## Which of the crystals that contain calcium meets a target minimum direct gap

Among 13 crystals that contain calcium, which one reaches a minimum direct gap of 1.14 eV, within 0.20 eV? Calculations with LDA in FLEUR MaX-R8.1 go through them one at a time. The geometries come from an earlier relaxation with PBEsol. Here is the mean atomic mass of every candidate, which is known beforehand.

```
candidate     structure  mean atomic mass (u)
Ca3Bi2            P-3m1                 107.6
SrCaSn2O6         Fm-3m                  46.1
CaSe          rock salt                  59.5
Ca2NCl             R-3m                  32.4
CaClF            P4/nmm                  31.5
CaCd2P2           P-3m1                  65.4
CaZr2PbO6        P4/mmm                  52.6
Ca3AsN            Pm-3m                  41.8
Ca2Pb      antifluorite                  95.8
Ca2TiSiO6        P4/mmm                  25.2
SrCaZr2O6        P4/mmm                  40.6
CaPbS2             R-3m                  77.8
BaCaF4             R-3m                  42.2
```

The choice is guided by a trend seen earlier for crystals that contain calcium: those with a higher mean atomic mass tend to have a smaller minimum direct gap. The first candidate is CaSe, with a minimum direct gap of 2.79 eV. Above target. Next is CaPbS2, chosen for its higher mean atomic mass (77.8 u), and it gives 1.56 eV. Too high, so the next pick has a higher mean atomic mass. That is Ca2Pb, at 95.8 u, and it comes out at 0.70 eV. Result: no crystal found. The expected mean atomic mass is somewhere between 77.8 u and 95.8 u, going by the data so far and the rule used to pick candidates. No untried candidate lies in that interval. For reference, the closest value came from CaPbS2: 1.56 eV.